Finding the strain along [0001] under uniaxial stress at which Ta6CN2 (P312) reaches a target mean nearest-neighbour distance

The mean nearest-neighbour distance of Ta6CN2 (P312) should come to 2.1530 Å, within 0.0006 Å. Calculations in UPET with PET-OMAD-S show at which strain along [0001] under uniaxial stress this happens. Runs are possible only at -1.2, 0, +1.2 and +2.4 %.

The first try uses 0 % and yields 2.1486 Å.

The value so far is too low. Since stretching a crystal usually moves its atoms apart, the next run uses +2.4 %. It gives 2.1546 Å.

The last two runs, joined by a straight line, point to about +1.8 %. The next run, at +1.2 %, the nearest available setting, gives 2.1516 Å.

The search ends without a match. The target of 2.1530 Å lies between the results for +1.2 % and +2.4 %, two neighbouring settings, yet both miss by more than the tolerance. +1.2 % comes closest and gives 2.1516 Å. Linear interpolation puts the target at about +1.8 %.